Target: a mean nearest-neighbour distance of 1.795 Å for ZnSe2C2 (Pc), to within 0.001 Å, by varying the pressure. Calculations were done with LDA in CP2K 2026.2. We can carry out calculations at 0, 2, 4, 6 and 8 GPa, and at no other settings.

The run at 8 GPa comes out at 1.783 Å. So far the result is too low, and pressure usually brings the atoms closer together. That points to 6 GPa, which gives 1.786 Å.

Drawing a straight line through the last two results suggests about 0.0 GPa. The nearest setting we can use is 0 GPa, giving 1.800 Å. Linearly, the target should lie near 2.1 GPa. The closest setting available is 2 GPa, and it gives 1.795 Å. This is close enough to 1.795 Å, and the search ends after four runs.